# Searching over biaxial strain in the (010) plane for a target volume per atom in FeCoB2 (Pmn2_1)

For FeCoB2 (Pmn2_1), we look for the biaxial strain in the (010) plane that gives a volume per atom of 7.956 Å³ (within 0.005 Å³). Calculations with revPBE in the unnamed code will tell us. The answer must come from the settings we can actually run. Those are -1.5, -1, -0.5 and 0 %, and only those.

Run one, at 0 %, gives 7.988 Å³. So far the value is too high. Since stretching a crystal usually gives it more volume, the search moves to -0.5 %. That run gives 7.955 Å³. This is within the tolerance, and the search ends. In total we made two runs. For the exact target of 7.956 Å³, interpolation between the runs gives about -0.485 %.